**Setting the volume per atom of Al3Co (Cu3Au type) by means of the strain along [111] under uniaxial stress**

The question here is at which strain along [111] under uniaxial stress the volume per atom of Al3Co (Cu3Au type) reaches 13.46 Å³, within 0.02 Å³. I answered it with PBEsol calculations in Quantum ESPRESSO. I could run the calculations only at the following settings: -3, -1.5, 0, +1.5 and +3 %.

I began at −3 %, which gave 13.11 Å³. It is known that stretching a crystal usually gives it more volume. Because the current value was too low, this pointed to 0 % as the next setting, and the run there gave 13.29 Å³.

From a straight line through the previous two runs, I estimated about +2.8 %. The nearest setting available was +3 %, where the value came out as 13.47 Å³. This falls within the tolerance, and the search was complete.